The target was a maximum zone-centre phonon frequency without LO shift of 273.2 cm⁻¹, within 7.0 cm⁻¹, among 10 crystals that contain nickel. Calculations used PET-OMat-S in UPET, one candidate at a time.

For reference, the candidates' mean nearest-neighbour distances from earlier calculations were as follows.

```
candidate,mean nearest-neighbour distance (Å)
Al4CoNiRu2 (R-3m),2.525
Fe2NiPt (P3m1),2.545
BaNiIr2 (R3m),2.651
MnFeCo3Ni3 (P-4m2),2.476
Ta3NbNi8 (P3m1),2.499
Mn2Co3Ni2 (I4mm),2.468
MnInNiPd (F-43m),2.706
CoNi2TeO6 (R3),1.990
CoNiPt (I4mm),2.523
CoNi (CsCl type),2.423
```

Earlier results for crystals that contain nickel showed that those with a larger mean nearest-neighbour distance mostly had a lower maximum zone-centre phonon frequency without LO shift. This trend guided the choice of candidates.

1. For BaNiIr2, the first candidate, the result was 196.4 cm⁻¹.
2. The result lay below the target. The next candidate, Fe2NiPt, had a smaller mean nearest-neighbour distance (2.545 Å) and gave 280.2 cm⁻¹.

The match was found here, after two runs.